Among 15 crystals that contain lanthanum, the aim was to find one with a band gap of 5.1 eV, within 0.2 eV. Each candidate was calculated separately with r2SCAN in VASP.

The mean atomic mass of each candidate was already known and is listed in the following table.

<table>
<tr><th>candidate</th><th>mean atomic mass (u)</th></tr>
<tr><td>LaIn2Rh (Cmcm)</td><td>118</td></tr>
<tr><td>LaAgS2 (P1)</td><td>78</td></tr>
<tr><td>LaH3O3 (P6_3)</td><td>27</td></tr>
<tr><td>La2In8Rh (P4/mmm)</td><td>118</td></tr>
<tr><td>LaAgS2 (R-3m)</td><td>78</td></tr>
<tr><td>LaAs (zinc blende)</td><td>107</td></tr>
<tr><td>LaPO4 (P6_222)</td><td>39</td></tr>
<tr><td>LaAl3As2H6O14 (R-3m)</td><td>23</td></tr>
<tr><td>LaB6 (Pm-3m)</td><td>29</td></tr>
<tr><td>LaB3N4 (Pm)</td><td>28</td></tr>
<tr><td>LaC (WC type)</td><td>75</td></tr>
<tr><td>La2O3 (P-3m1)</td><td>65</td></tr>
<tr><td>NaLa (WC type)</td><td>81</td></tr>
<tr><td>LaYN2 (P3m1)</td><td>64</td></tr>
<tr><td>LaRuAsO (P4/nmm)</td><td>83</td></tr>
</table>

Among crystals that contain lanthanum, a higher mean atomic mass had mostly come with a smaller band gap in earlier results, so this trend was followed when picking candidates.

The first calculation was for La2O3, and the result was 4.3 eV.

Because the result was too low, the search turned to a lower mean atomic mass. LaYN2, with a mean atomic mass of 64 u, gave 2.2 eV.

With LaYN2, the value moved away from the target instead of toward it. This showed that the mean atomic mass alone did not decide the result, and the search was continued. To bring the value up, a candidate with a lower mean atomic mass was needed. The choice was LaAl3As2H6O14, at 23 u, and its result was 5.2 eV.

This matched the target of 5.1 eV, and the search was stopped.